### Screening films with (10-10) faces by maximum atomic spin moment

We search 11 films with (10-10) faces for one with a maximum atomic spin moment of 1.0 μB, within 0.2 μB. One candidate at a time is calculated with PBE in CP2K.

The table below lists the density of states near the Fermi level for each candidate. These values come from earlier calculations.

| candidate | crystal structure | film | DOS within 0.2 eV of the Fermi level (states/eV per atom) |
|---|---|---|---|
| Ta4V2C3(10-10) | – | 8 Å, V at the surface | 0.641 |
| NbV3C2(10-10) | – | 10 Å, Nb at the surface | 0.731 |
| CrTe(10-10) | NiAs type | 14.3 Å | 0.379 |
| TaV3C2(10-10) | – | 10 Å, Ta at the surface | 0.729 |
| FeGe(10-10) | P6/mmm | 5.7 Å | 0.643 |
| Nb3Mn3Bi2As4(10-10) | – | 9 Å, Bi at the surface | 0.712 |
| Ti3TeS2(10-10) | – | 8 Å, Te at the surface | 0.918 |
| Nb4V2C3(10-10) | – | 8 Å, V at the surface | 0.704 |
| Ti3SeS2(10-10) | – | 8 Å, Se at the surface | 0.813 |
| Nb3Mn3Sn2As4(10-10) | – | 9 Å, Sn at the surface | 0.786 |
| MnZn3O4(10-10) | – | 11 Å, Mn at the surface | 0.056 |

The choice is guided by earlier results for films with (10-10) faces. In these, the crystals with a higher density of states near the Fermi level mostly have a smaller maximum atomic spin moment.

The first calculation is for MnZn3O4(10-10) and gives 4.8 μB. This is too high, so the next candidate should have a higher density of states near the Fermi level. We take Ta4V2C3(10-10), whose density of states near the Fermi level is 0.641 states/eV per atom. It gives 1.9 μB. Linear estimate: a density of states near the Fermi level of about 0.823 states/eV per atom. Nearest candidate left: Ti3SeS2(10-10), with 0.813 states/eV per atom. Result: 0.9 μB. This crystal meets the target of 1.0 μB within the tolerance. The search ends here, after three runs.